### Finding a crystal with a target surface energy among films that contain strontium

Using VASP at the PBE level, I search 13 films that contain strontium for a surface energy of 0.90 J/m², with a tolerance of 0.03 J/m², calculating one candidate at a time. The table gives the mean nearest-neighbour distance of every candidate, as obtained in earlier calculations.

| candidate | crystal structure | film | mean nearest-neighbour distance (Å) |
|---|---|---|---|
| SrPtAs(11-20) | P6_3/mmc | 8.6 Å | 2.670 |
| Sr2ZnWO6(010) | P2_1/c | 11.4 Å | 2.015 |
| SrCd2As2(0001) | P-3m1 | 14.7 Å | 2.813 |
| SrCoNiAs2(100) | I-4m2 | 6.0 Å | 2.464 |
| SrPbTe2(11-20) | R-3m | 9.4 Å | 3.123 |
| SrCa2BiP(110) | P4/mmm | 9.2 Å | 2.928 |
| SrN2(100) | I4/mmm | 13.5 Å | 1.678 |
| Sr2PdO3(100) | Immm | 7.2 Å | 2.137 |
| SrMg2Bi2(11-20) | P-3m1 | 9.7 Å | 3.014 |
| SrNi2As2(101) | I4/mmm | 7.7 Å | 2.472 |
| SrMg2(10-10) | P6_3/mmc | 11.2 Å | 3.312 |
| SrSb2O6(11-20) | P-31m | 8.1 Å | 2.021 |
| SrSi(100) | Cmcm | 9.6 Å | 2.843 |

Earlier results for films that contain strontium show that those with a larger mean nearest-neighbour distance mostly have a lower surface energy. I use this trend to guide the choice of the next candidate.

Sr2PdO3(100) is calculated first and gives 1.08 J/m². The result exceeds the target. I therefore choose SrCoNiAs2(100), whose mean nearest-neighbour distance is larger at 2.464 Å, and obtain 0.88 J/m². The value agrees with 0.90 J/m² within the tolerance, so this crystal is the answer to the search.